The question is at which strain along [11-20] under uniaxial stress the density of Li2TaNbO6 (R3) reaches 6.113 g/cm³, within 0.007 g/cm³. Calculations with PBEsol in VASP 6.6.1 answer it. Runs are available only at -4.5, -3, -1.5 and 0 %.

At 0 %, the first run gives 6.062 g/cm³. So far the result is too low. Because stretching a crystal usually lowers its density, the search moved to -1.5 %. That run gave 6.112 g/cm³. No further runs are needed. The tolerance is met.